For Fe2Ni5Pt (Pmmm), the biaxial strain in the (001) plane is varied until the mean nearest-neighbour distance reaches 2.458 Å within 0.005 Å, with each run calculated by EAM in LAMMPS. The choice is limited to -3, -2, -1 and 0 %, because runs were possible only at these settings.

The search begins at -3 %, and the result there is 2.447 Å. Up to this point the value was too low. It is known that stretching a crystal usually moves its atoms apart, so the search moved to -1 % and obtained 2.491 Å. The target lies between the results at -3 % and -1 %, so the next run is at -2 %, between them. It gives 2.473 Å. The search ended without a match. Between the adjacent settings -3 % and -2 % the result passes 2.458 Å, but neither setting is within the tolerance. The best is -3 %, with 2.447 Å, and a straight line between the two points reaches the target at about -2.6 %.